**A target maximum zone-centre phonon frequency without LO shift among crystals that contain silver**

The question is which of 9 crystals that contain silver reaches a maximum zone-centre phonon frequency without LO shift of 166.2 cm⁻¹, to within 20.0 cm⁻¹. Each candidate is calculated in turn using PBE in VASP 6.6.1. Earlier calculations provide the mean nearest-neighbour distance of each candidate, as listed below.

```
candidate	mean nearest-neighbour distance (Å)
Li7Ag2N3 (R-3m)	2.0570
YAg2P2 (I4/mmm)	2.6311
AlAgSe2 (I-42d)	2.4878
Ag3Au (Cu3Au type)	2.9304
LiTa2AgO6 (R3)	2.0088
CuAg3Sn4 (P-3m1)	2.7676
AlAg (WC type)	2.8037
Na2InAgP2 (P-4m2)	2.7857
CuAgCl2 (P4/mmm)	2.7020
```

The next candidate was chosen using a trend from earlier results for crystals that contain silver: a larger mean nearest-neighbour distance mostly goes with a lower maximum zone-centre phonon frequency without LO shift.

Na2InAgP2 is calculated first, with a result of 269.9 cm⁻¹.

Too high, so a crystal with a larger mean nearest-neighbour distance is tried: Ag3Au, at 2.9304 Å, which gives 153.6 cm⁻¹.

This crystal meets the target within the tolerance, which ended the search after two runs.